## Progress report: searching crystals of three elements for a chosen maximum zone-centre phonon frequency without LO shift

We are looking for a crystal among 13 crystals of three elements whose maximum zone-centre phonon frequency without LO shift is 203.4 cm⁻¹, to within 20.0 cm⁻¹. Each candidate is calculated with PET-MAD-S 1.6 in UPET, one after the other. Previous calculations supply the bulk modulus of each candidate. They are summarised in the following table.

| candidate | bulk modulus (GPa) |
|---|---|
| AlAg6Bi (Pmm2) | 84.5 |
| Al3CuRu2 (P4/mmm) | 167.6 |
| HfSiSe (P4/nmm) | 83.5 |
| Ta3Al3C5 (P6_3/mmc) | 206.5 |
| CaHgBi (half-Heusler) | 48.9 |
| Zr4GeAs7 (Pm) | 102.8 |
| ZrHfSi2 (P2_1/m) | 134.7 |
| Sc3In2N5 (R-3m) | 193.7 |
| Zn4TeS3 (Cm) | 65.6 |
| Hg2PbP2 (P-4m2) | 64.7 |
| Pb2SeS (P4/mmm) | 52.1 |
| CuSiP2 (I-42d) | 93.0 |
| Nb5CN4 (R-3m) | 272.0 |

For crystals of three elements, previous results suggest that the bulk modulus and the maximum zone-centre phonon frequency without LO shift tend to rise together: a higher bulk modulus mostly means a higher maximum zone-centre phonon frequency without LO shift. The search makes use of this.

Our first calculation was for Zr4GeAs7. Its maximum zone-centre phonon frequency without LO shift is 251.0 cm⁻¹.

That is too high, so the next candidate should have a lower bulk modulus. We chose AlAg6Bi, whose bulk modulus is 84.5 GPa, and it gives 201.2 cm⁻¹.

The result lies close enough to 203.4 cm⁻¹, which makes this crystal the one we wanted. The search ended after two runs.